A search of crystals of space group Imm2 for a chosen volume per atom

The question is which of 8 crystals of space group Imm2 has a volume per atom of 14.02 Å³, within 0.60 Å³. The volume per atom is calculated with PBE in VASP, one candidate at a time.

The candidates are listed below together with their known mean atomic mass.

\begin{tabular}{lr}
\hline
candidate & mean atomic mass (u) \\
\hline
Zn2CdS3 & 56.56 \\
Zn3Cd4Se7 & 85.61 \\
MgCd4Te5 & 111.19 \\
Al3Ga2Sb4As & 78.24 \\
Ge2N2O & 37.85 \\
ErTiCo11 & 66.41 \\
DyTiFe5Co6 & 64.86 \\
ZrAl5Ni2Cu5 & 50.87 \\
\hline
\end{tabular}

For crystals of space group Imm2, earlier calculations indicate that where the mean atomic mass is higher, the volume per atom is mostly larger as well. This trend steers the search. The first candidate is Zn3Cd4Se7, with a calculated volume per atom of 27.01 Å³. Since the result lies above the target, the next candidate should have a lower mean atomic mass. The crystal ZrAl5Ni2Cu5, with 50.87 u, gives 13.70 Å³. This result lies within the tolerance, and the crystal is the one sought.